Finding the biaxial strain in its plane that gives InSe (single layer) a target film height

The question is at which biaxial strain in its plane the film height of InSe (single layer) reaches 3.320 Å, within 0.009 Å. I approached it with LDA calculations in GPAW. Please keep in mind that only 0, +1, +2 and +3 % can be computed. Intermediate settings are not accessible.

At 0 %, the calculation gives 3.348 Å. With the first run at the end of the available range giving a value that is too high, all remaining settings lie on one side of it. Of these, +2 % is tried next and gives 3.257 Å.

A straight line through the last two runs reaches the target at about +0.6 %. The nearest available setting is +1 %, which gave 3.303 Å. Between 0 % and +1 %, two adjacent settings, the result passes the target of 3.320 Å, but neither lies within the tolerance. The search therefore concludes without a match. The nearest result is that of +1 %, at 3.303 Å, and a straight line between the two results suggests the target would be reached at approximately +0.6 %.